Search among crystals that contain arsenic for a target effective electron mass

Goal: among 12 crystals that contain arsenic, a crystal with an effective electron mass of 0.96 mₑ (within 0.04 mₑ). Each candidate was run singly with LDA in SIESTA.

Earlier calculations had given the band gap for every candidate. These values are listed below.

```
candidate      structure  band gap (eV)
Al4As3P              R3m          1.312
CaMgAsI             Pmm2          1.075
CaZn2As2           P-3m1          0.548
Al2GaIn5As2P6         Cm          0.613
Al5Ga2Sb2As5         R3m          0.327
Al5As3P2             R3m          1.273
TaNbSbAsO10         Amm2          2.429
NaLi5As2            P3m1          0.762
Ba2BiAsO6          Fm-3m          1.291
Na3AsS3              R3c          1.967
Al5B2Sb2As5          R3m          0.793
Ga2In3As2P3         Imm2          0.499
```

The next candidate was chosen using earlier results for crystals that contain arsenic, in which a larger band gap mostly came with a larger effective electron mass. Started with Al4As3P, which gave 0.31 mₑ. Too low, so a crystal with a larger band gap was taken next: TaNbSbAsO10 (band gap 2.429 eV). It gave 0.97 mₑ. Its result lay within the tolerance, so this was the crystal looked for. The search ended after two runs.